# Finding the pressure that gives Mo (bcc) a chosen density

At which pressure does the density of Mo (bcc) reach 10.73 g/cm³, within 0.03 g/cm³? This section answers the question with PBEsol calculations in VASP 6.6.1. The set of allowed settings is limited to 0, 5, 10 and 20 GPa.

As a starting point, we take 5 GPa. The result is 10.57 g/cm³. To correct a value that is too low, we use the fact that pressure raises the density. This leads to 20 GPa, and the run gives 11.06 g/cm³. If we draw a straight line through the last two results, it meets the target at roughly 9.9 GPa. We use the closest setting, 10 GPa, and obtain 10.74 g/cm³. That is close enough to 10.73 g/cm³, and no further runs are needed.